At what share of Nb replaced by Ta does the lattice parameter a of NbP (I4_1md) reach 3.3307 Å, to within 0.0007 Å? Calculations with PET-MAD-S 1.6 in UPET 0.3.1 answer the question. Any answer has to come from a short list, since runs are available at 0, 25, 50, 75 and 100 % and nowhere in between.

Starting at 50 %, we obtain 3.3364 Å. So far the value is too high, and with a single run there is no telling which direction helps. At 75 %, the second run gives 3.3328 Å. The linear estimate from the two latest runs is about 90 %. Running at 100 %, the nearest possible setting, gives 3.3307 Å. The result is within the tolerance, so the search finishes after three runs.